Among 12 crystals with the wurtzite structure, we are looking for one whose band gap is 4.9 eV, to within 0.2 eV. Each candidate is calculated in turn with r2SCAN+rVV10 in VASP 6.6.1. The structures used here come from an earlier relaxation with r2SCAN. We already know the mean atomic mass of all candidates, as the following table shows.

| candidate | mean atomic mass (u) |
|---|---|
| RhGe | 87.8 |
| GaSb | 95.7 |
| BN | 12.4 |
| TaN | 97.5 |
| SiSn | 73.4 |
| AlSb | 74.4 |
| AlN | 20.5 |
| WN | 98.9 |
| NbN | 53.5 |
| CdTe | 120.0 |
| SiC | 20.0 |
| MgTe | 76.0 |

Among crystals with the wurtzite structure, a higher mean atomic mass usually goes with a smaller band gap, according to earlier results. This helps us decide which candidate to try next. Our first calculation is for BN, with a result of 5.7 eV. We are too high, which points to a crystal with a higher mean atomic mass. With 20.5 u, AlN fits, and it gives 4.9 eV. This is the crystal that meets the target, found after two runs.